### On the pressure at which ZrZn2 (cubic Laves) attains a prescribed volume per atom

We seek the pressure at which ZrZn2 (cubic Laves) attains a volume per atom of 16.0 Å³, within 0.1 Å³, using optB88-vdW calculations in SIESTA 5.4.2. Calculations are, however, available only at 0, 2.5, 5 and 7.5 GPa, so the answer must be drawn from these settings alone.

A first calculation at 0 GPa produces 16.4 Å³.

2.5 GPa is the setting taken next. The reasoning is straightforward: the value is at present too high, and pressure lowers the volume per atom. At 2.5 GPa the calculation gives 16.1 Å³. With the target met to within the tolerance, nothing further is required.